### Tuning the mean nearest-neighbour distance of BeO (wurtzite) by adjusting the biaxial strain in the (0001) plane

The target is a mean nearest-neighbour distance of 1.632 Å for BeO (wurtzite), to within 0.001 Å. Runs with PBEsol in Quantum ESPRESSO at different values of the biaxial strain in the (0001) plane are used to locate it. Only the settings -1.5, -1, -0.5 and 0 % were available for the runs.

The initial setting is -0.5 %, and it gives 1.639 Å. With the value too high, the choice of the next setting follows from the fact that stretching a crystal usually moves its atoms apart. Accordingly, -1.5 % is tried next, and it yields 1.628 Å. From a straight line through the latest two values, the target falls at roughly -1.14 %. Running the nearest setting, -1 %, gives 1.634 Å. No available setting meets the tolerance. The neighbouring settings -1.5 % and -1 % give results on either side of the target of 1.632 Å, but neither is close enough. The closer of the two is -1 %, at 1.634 Å. A straight line between the two results reaches the target at about -1.17 %.